Which of the crystals that contain indium has the wanted formation energy?

Which of 13 crystals that contain indium has a formation energy of -0.50 eV/atom, within 0.04 eV/atom? The formation energy is calculated with MACE-MPA-0+D3(BJ) in MACE, one candidate at a time.

Before starting, look at the volume per atom of the candidates, which earlier calculations provide:

```
candidate	volume per atom (Å³)
GaIn4As5 (Imm2)	27.56
Ga3In5S8 (P3m1)	25.10
In4Sb3P (P-43m)	32.30
In3Sb3SeS8 (Cm)	23.03
GaInSe2 (P3m1)	27.33
Lu2GaInSe6 (P-6m2)	26.28
Al3InN4 (Pmmm)	9.50
In2TeSe (Cm)	32.65
InP (zinc blende)	25.97
AlInO3 (R32)	10.65
GaIn3P4 (P-43m)	24.47
GaIn3S4 (Cm)	25.91
Al3InSb3As (R3m)	28.52
```

To pick the next candidate, we use a trend seen in earlier results for crystals that contain indium: a larger volume per atom mostly comes with a higher formation energy. The first candidate is AlInO3, with a formation energy of -2.44 eV/atom. The result is too low, so the search moves to a larger volume per atom. For In4Sb3P, with 32.30 Å³, the value is -0.06 eV/atom. Drawing a straight line through the last two results gives a volume per atom of about 28.30 Å³. The closest remaining candidate is Al3InSb3As, at 28.52 Å³, which gives -0.12 eV/atom. With the value above the target, GaIn3P4 is chosen for its smaller volume per atom of 24.47 Å³. It yields -0.22 eV/atom. That is too high, so the next candidate should have a smaller volume per atom: In3Sb3SeS8, with 23.03 Å³. It gives -0.51 eV/atom. Here the search ends, since this is the crystal we wanted.